To find a crystal with a minimum direct gap of 2.72 eV within 0.20 eV among 15 crystals that contain boron, candidates are calculated one after another with G0W0@PBE in VASP. Structural relaxation preceded these calculations and used rev-vdW-DF2.

Each candidate comes with a known mean atomic mass, listed here.

```
candidate,structure,mean atomic mass (u)
BN,rock salt,12.4
B3SbN2,P31m,30.4
AlB2N3,Cm,15.1
AlBN2,Pm,16.5
B2CS,P3m1,16.4
B2SbN3,P6_3/mcm,30.9
B3AsN2,Cm,22.6
Ga2B2AsN3,Pmm2,34.8
GaB3As2N2,Pmm2,35.0
B6AsN5,R32,17.5
BN,NiAs type,12.4
AlB2N3,P6_3/mcm,15.1
Al2B2AsN3,Pmm2,24.1
BN,wurtzite,12.4
MgB2H8,P-3m1,4.9
```

Earlier results for crystals that contain boron show that those with a higher mean atomic mass mostly have a smaller minimum direct gap, and this guides the choice of candidates.

1. The search opens with BN (NiAs type), at 5.95 eV.
2. With the result above the target, the search moves to a higher mean atomic mass and takes Al2B2AsN3 (24.1 u), which gives 2.05 eV.
3. From a linear estimate, the target should correspond to a mean atomic mass of about 22.1 u. Next is B3AsN2, whose mean atomic mass of 22.6 u is nearest to that, giving 2.16 eV.
4. This is too low, so a crystal with a lower mean atomic mass is next: B6AsN5, with 17.5 u. It gives 2.65 eV.

This is the crystal that matches 2.72 eV, found after four runs.